The question for In4As2PN (P-42m) is at which pressure its lattice parameter a reaches 5.7507 Å, within 0.0030 Å. We answer it with GFN1-xTB calculations in tblite 0.8.0. We cannot choose the setting freely, because runs are possible only at 0, 0.5, 1 and 2 GPa.

At 0 GPa, the starting point, the result is 5.8077 Å. Our current result is too high. We know from physics that pressure usually shortens the lattice parameters. This points to 0.5 GPa as the next setting, and the calculation gives 5.7925 Å. A straight line through the last two runs reaches the target at about 1.88 GPa. The nearest setting available is 2 GPa, which gives 5.7498 Å. This is within the tolerance of the target, so the search ends here.